Finding the pressure at which Al3B5N8 (Pmm2) reaches a target band gap

Goal: find the pressure that gives Al3B5N8 (Pmm2) a band gap of 3.462 eV, to within 0.006 eV. Method: LDA in SIESTA 5.4.2. These calculations start from structures relaxed with rev-vdW-DF2. Only 0, 1.5, 3 and 6 GPa can be used as settings.

At 0 GPa, the first run gives 3.487 eV. The first run used the setting at one end of the range, and its value came out too high. Only settings on one side remain, so 3 GPa is next. It gives 3.421 eV.

From the last two runs, a linear estimate gives about 1.1 GPa. The closest setting we can use is 1.5 GPa. This gives 3.460 eV. The result lies within the tolerance, so the search is over.

All runs so far are collected in the table below, in order.

| pressure (GPa) | band gap (eV) |
|---|---|
| 0 | 3.487 |
| 3 | 3.421 |
| 1.5 | 3.460 |